For In2Si2O7 (C2/m), which share of O replaced by N brings the lattice parameter c to 4.730 Å, within 0.003 Å? Each trial is a PBEsol calculation in VASP. The available settings are 0, 4.76, 7.14 and 14.29 %. There are no runs at any other setting.

First run, at 7.14 %: 4.764 Å. 4.76 % next, since the result is too high and a single run shows no direction. It gives 4.754 Å. Same direction, one step further: 0 %, with 4.731 Å. This lies within the tolerance of the target, and the search is done.